Search among crystals that contain iron by degree of spin polarisation near the Fermi level

Using GPAW and WC, the degree of spin polarisation near the Fermi level of 10 crystals that contain iron is calculated one candidate at a time until a value of 20.40 % within 1.00 % is found. The crystal structures had been relaxed beforehand with r2SCAN. The table below lists the known mean atomic mass of each candidate.

| candidate | mean atomic mass (u) |
|---|---|
| Fe2O3 (R-3c) | 32 |
| NbFePb2O6 (P4/mmm) | 66 |
| Mg2FeBr6 (Fm-3m) | 65 |
| La2AlFeO6 (P4/mmm) | 46 |
| Ba2NbFeO6 (P4/mmm) | 52 |
| FeCu3Se2S2 (Cmm2) | 59 |
| BiFeO3 (R3c) | 63 |
| Fe3Ni3Pt2 (P-4m2) | 92 |
| SrLuFe2O5 (P4/mmm) | 50 |
| FeHO2 (Cmcm) | 22 |

The choice is guided by earlier results for crystals that contain iron, in which a higher mean atomic mass mostly came with a higher degree of spin polarisation near the Fermi level.

1. Calculation of the first candidate, La2AlFeO6, yields 38.49 %.
2. With the result too high, Fe2O3 is calculated next, as its mean atomic mass of 32 u is lower. The value obtained is 20.42 %.

The target of 20.40 % is met, so this is the crystal that was looked for.